# Tuning the minimum direct gap of Li4GeCO6 (C2) by pressure

To establish the pressure that gives Li4GeCO6 (C2) a minimum direct gap of 7.064 eV, within 0.002 eV, a series of mBJ calculations is run in VASP. All calculations used structures that had previously been relaxed with r2SCAN. Calculations are available only at 0, 4, 8, 12 and 16 GPa.

The first run, at 0 GPa, gives 6.860 eV.
A value that is too low at the very edge of the range leaves only one direction open. Accordingly, 4 GPa is tried next, with a result of 6.945 eV.
A straight line through the two most recent results suggests the target near 9.6 GPa. The closest available setting is at 8 GPa, and there the value is 7.014 eV.
A straight line through the last two runs reaches the target at about 10.9 GPa. The nearest available setting lies at 12 GPa, where the result is 7.063 eV.
This lies within the tolerance, and no further runs are required.